For ScAl3 (Cu3Au type), the aim is to find the biaxial strain in the (001) plane at which the maximum zone-centre phonon frequency without LO shift becomes 342.65 cm⁻¹, within 2.00 cm⁻¹. This was done with PBE, using SIESTA 5.4.2. Keep in mind that we can run it at -1.5, -0.75, 0, +0.75 and +1.5 %, and at no other setting.

I started at 0 %, which gave 325.47 cm⁻¹. This is below the target, but a single run doesn't show which way to move. A second run at +0.75 % gave 323.11 cm⁻¹. The result moved away from the target, so I went to the other side, to -0.75 %, which gave 338.41 cm⁻¹. The linear estimate from the two latest runs is about -1.17 %. At -1.5 %, the nearest setting available, the result was 345.92 cm⁻¹. Neither -1.5 % nor -0.75 % gives a result within the tolerance, although they are neighbouring settings and 342.65 cm⁻¹ lies between their results. Of the two, -1.5 % comes closest, at 345.92 cm⁻¹. Drawing a straight line between the two results puts the target at about -1.17 %.